Calculations with PBEsol in Quantum ESPRESSO are used to answer one question: at which pressure does CsBr (CsCl type) reach a volume per atom of 34.299 Å³, within 0.400 Å³? The available settings are limited to 0, 2, 4 and 8 GPa. Other settings cannot be computed.

At 0 GPa, the starting point, the value comes out as 38.037 Å³. Here the result is too high. Since pressure lowers the volume per atom, we can tell where to look rather than guess. The next run uses 4 GPa, and it yields 32.293 Å³.

A linear estimate from the last two runs puts the target at about 2.6 GPa. The closest setting we can use is 2 GPa, and it gives 34.511 Å³. This is within the tolerance of the target, so the search ends after three runs.

The following table sums up the runs. They are listed in the same order as they were performed.

| pressure (GPa) | volume per atom (Å³) |
|---|---|
| 0 | 38.037 |
| 4 | 32.293 |
| 2 | 34.511 |